We are looking among 15 crystals that contain arsenic for one with a mean nearest-neighbour distance of 3.3049 Å, give or take 0.0300 Å. Each candidate is calculated separately with PBEsol in Quantum ESPRESSO. Here is the mean atomic mass of every candidate, which we know beforehand.

| candidate | mean atomic mass (u) |
|---|---|
| Al2GaIn2As5 (C2) | 73 |
| AlB3As2P2 (Fmm2) | 34 |
| Al3Sb2As (Imm2) | 67 |
| Al2In3As5 (Imm2) | 77 |
| AlIn4SbAs5P (Cm) | 84 |
| RbSr2AsI2 (P-6m2) | 98 |
| In3AsP2 (P3m1) | 80 |
| InBAsN (P3m1) | 54 |
| Al6Sb5As (P31m) | 70 |
| AlGa2In2BAs6 (Cm) | 71 |
| Li2NbAsO6 (R3) | 28 |
| AlB2As3 (P3m1) | 46 |
| Ag6AsPO8 (P23) | 55 |
| In8As7P (I-42m) | 92 |
| Al6As2PN3 (Cm) | 32 |

In earlier results for crystals that contain arsenic, the mean nearest-neighbour distance was mostly larger where the mean atomic mass was higher. This tells us which candidate to try next.

The first candidate is In3AsP2, and its mean nearest-neighbour distance comes out as 2.5576 Å.

Too low, which points to a higher mean atomic mass. RbSr2AsI2, at 98 u, gives 3.3156 Å.

So this crystal is the one we were looking for.